My aim in this section is to find the pressure at which ZnCdSe2 (P3m1) attains a mean nearest-neighbour distance of 2.477 Å, to within 0.004 Å. The calculations were done with PET-MAD-S 1.6, using UPET 0.3.1. The available data are limited to the settings 0, 2, 4 and 6 GPa.

The first run, at 0 GPa, gives 2.507 Å.

The search has so far produced a value that is too high. As pressure usually brings the atoms closer together, the setting to try next is 2 GPa. Its result is 2.479 Å.

With this result inside the tolerance, no further runs are needed. The search took two runs.